## Selecting from crystals of space group P3m1 that contain nitrogen by density

Task: find which of 14 crystals of space group P3m1 that contain nitrogen had a density of 9.9 g/cm³, within 0.3 g/cm³. The density was calculated with r2SCAN+SOC in the unnamed plane-wave code, one candidate at a time. Known beforehand, the mean atomic mass of each candidate is listed below.

```
candidate,mean atomic mass (u)
GaAlN2,31.18
Ti3NbAl2N2,39.81
Ti3VAl2N2,34.57
ZrHf2TaN4,85.65
Ta2Nb2CN3,75.22
Ti3Al2RuN2,40.83
Sc3Ga5N8,37.22
Ta2V2CN,81.63
Al3Ga2InN6,34.94
Ti3TaAl2N2,50.82
WMo7N8,60.47
AlIn3As3N,76.28
ScIn2BN4,42.68
ZrHfTaN3,82.11
```

Among crystals of space group P3m1 that contain nitrogen, a higher mean atomic mass had mostly gone with a higher density in earlier results. The search was steered by this. The first crystal calculated was ScIn2BN4, with a result of 5.4 g/cm³. Result too low. Moved to a higher mean atomic mass with Ta2Nb2CN3 (75.22 u): 11.3 g/cm³. Too high, so a crystal with a lower mean atomic mass was taken next: WMo7N8 (mean atomic mass 60.47 u). It gave 10.0 g/cm³. The value fell within the tolerance, so the search ended with this crystal.